### Selecting from crystals that contain carbon by static permittivity

Which of 12 crystals that contain carbon has a static permittivity of 14.3, within 0.3? We calculated the static permittivity with PBE in VASP 6.6.1, one candidate at a time.

For each candidate, the minimum direct gap is known from earlier calculations, as shown in the following table.

```
candidate  structure  minimum direct gap (eV)
GeCO4          F-43m                    3.157
CaMgC4            Cm                    2.961
GeC         wurtzite                    2.765
CaCN2           R-3m                    4.362
CaBe2CS         P3m1                    2.167
LiC             Immm                    3.558
Si5PbC6         P31m                    2.530
Na2MgC2O6        R-3                    4.523
SiC2            P3m1                    2.890
TiCO4       I4_1/amd                    2.168
NaCNO            R3m                    4.594
GeSnC14        P-4m2                    1.867
```

The choice of candidates followed a trend from earlier results for crystals that contain carbon. In these, the static permittivity mostly falls as the minimum direct gap rises.

1. For NaCNO, the first candidate, the static permittivity is 4.6.
2. To raise the result, we chose Si5PbC6, whose minimum direct gap is smaller (2.530 eV). This gives 12.6.
3. A straight line through the last two results points to a minimum direct gap near 2.091 eV. The nearest candidate left is CaBe2CS (2.167 eV), and it gives 14.6.

This is the crystal that was sought.